Which biaxial strain in the (001) plane gives Li2GaRh (F-43m) an in-plane stress of -0.97 GPa, to a tolerance of 0.20 GPa? Runs with rev-vdW-DF2 in CP2K 2026.2 settle the question. Results can be obtained at -2.4, -1.2, +1.2 and +2.4 % and at no other setting.

The search begins at +1.2 %, which gives 1.10 GPa. The search has so far produced a value that is too high. Because more stretching needs more tensile stress, it proceeds to -2.4 %, where the result is -1.88 GPa. The straight line through the two most recent results meets the target at about -1.3 %. The nearest possible setting is -1.2 %, and it gives -1.05 GPa. This falls within the tolerance of the target, so the search ends.